In this part I wanted to find out at which strain along [010] under uniaxial stress the effective hole mass of Mo4Se7S (Cm) reaches 0.88 mₑ, within 0.01 mₑ. To answer this I ran calculations with PBE+D3(BJ) in VASP 6.6.1. I could only run the calculations at -1.6, -0.8, 0, +0.8 and +1.6 %.

At +1.6 %, where I began, the value came out as 0.85 mₑ. Since I had started at one end of the range and the result was too low, I could only move in one direction. I chose 0 % next, and it gave 0.90 mₑ.

Using the last two runs for a linear estimate, I expected the target at roughly +0.64 %. At +0.8 %, the closest setting I had, the result was 0.88 mₑ. The result is within the tolerance, which ended the search after three runs.

The runs I made, listed in the same order as I did them, are shown in this table.

| strain (%) | hole mass (mₑ) |
|---|---|
| 1.6 | 0.85 |
| 0 | 0.90 |
| 0.8 | 0.88 |